## Screening crystals of the CsCl type for a target shear modulus

The aim is to find which of 9 crystals of the CsCl type has a shear modulus of 34 GPa, within 2 GPa. The shear modulus is calculated with r2SCAN in the unnamed plane-wave code, one candidate at a time.

Earlier calculations provide the mean nearest-neighbour distance for every candidate. These values are collected in the following table.

```
candidate,mean nearest-neighbour distance (Å)
GaNi,2.49
LaIn,3.43
LiAg,2.72
FeMo,2.61
CaCd,3.31
GaPd,2.67
AlPd,2.64
ScCo,2.68
ScCd,3.05
```

The search is guided by a trend seen in earlier results for crystals of the CsCl type, where a larger mean nearest-neighbour distance mostly comes with a lower shear modulus. Starting with FeMo, we obtain 73 GPa. The result lies above the target, so the next choice is CaCd, with a larger mean nearest-neighbour distance of 3.31 Å. This gives 21 GPa. A straight line through the last two results puts the target at a mean nearest-neighbour distance of about 3.14 Å. Of the crystals left, ScCd comes nearest (3.05 Å), and it gives 37 GPa. The closest that any computed crystal came was 37 GPa, for ScCd. The earlier results and the search rule suggest that a crystal meeting the target of 34 GPa would have a mean nearest-neighbour distance between 3.05 Å and 3.31 Å. As no untried candidate lies between these two values, the search ends at this point with no crystal found.